### Search over pressure for a chosen lattice parameter a in NiB (Cmcm)

For NiB (Cmcm), the pressure giving a lattice parameter a of 2.8664 Å within 0.0030 Å is sought by calculation (PET-OMat-S, UPET). Available settings for the runs: 0, 3, 6, 9 and 12 GPa. No other values can be run.

First run at 0 GPa: 2.9128 Å. The value is too high. Pressure usually shortens the lattice parameters, so the search moves to 3 GPa, which gives 2.8962 Å. A straight line through the last two runs reaches the target at about 8.4 GPa. Nearest available setting 9 GPa: 2.8657 Å. That meets the target 2.8664 Å within tolerance. Search stopped after three runs.